For KPb2PCl2 (P-6m2), the question is at which pressure the minimum optical phonon frequency reaches 57.1 cm⁻¹, within 0.8 cm⁻¹. Calculations with PBE+D3(BJ) in SIESTA 5.4.2 answer it one run at a time. The calculations can only be carried out at a fixed set of settings, namely 0, 2, 4, 6 and 8 GPa.

The search opens at 0 GPa, with a result of 42.2 cm⁻¹.

The first run already used a setting at one end of the available range, and its result came out too low. That leaves only settings on one side to try, so the next run uses 2 GPa. It gives 49.6 cm⁻¹.

If the result changed in a straight line, the target would lie at about 4.0 GPa. The run at 4 GPa, the nearest available setting, gives 52.7 cm⁻¹.

The last two points, joined by a straight line, suggest about 6.8 GPa. So the next run is at 6 GPa, the nearest setting, with a result of 56.7 cm⁻¹.

The search ends at 6 GPa, where the result of 56.7 cm⁻¹ meets the target, after four runs.